# Screening crystals of space group Pmm2 that contain nitrogen by maximum zone-centre phonon frequency without LO shift

Here the target is a maximum zone-centre phonon frequency without LO shift of 766 cm⁻¹, within 10 cm⁻¹. There are 11 crystals of space group Pmm2 that contain nitrogen to choose from. We work through them one at a time with r2SCAN in VASP.

We start from known values. Earlier calculations give the mean nearest-neighbour distance listed here for each candidate.

```
candidate   mean nearest-neighbour distance (Å)
GaIn3As3N                                2.4217
WMoN2                                    2.1681
AlInAsN                                  2.1436
TaNb2VN4                                 2.1720
GaAl3N4                                  1.8948
Al3BN4                                   1.7396
ScAl3N4                                  1.9182
TiMoN2                                   2.1457
TaWN2                                    2.2083
TaNb3As2N2                               2.3993
AlGaPN                                   2.0658
```

We use a rule from earlier results for crystals of space group Pmm2 that contain nitrogen. A larger mean nearest-neighbour distance usually comes with a lower maximum zone-centre phonon frequency without LO shift. This guides the choice.

We begin with TaNb3As2N2. It gives 511 cm⁻¹. That is too low. So we pick a crystal with a smaller mean nearest-neighbour distance: ScAl3N4, whose mean nearest-neighbour distance is 1.9182 Å. It gives 762 cm⁻¹. That matches 766 cm⁻¹. The search ends after two runs.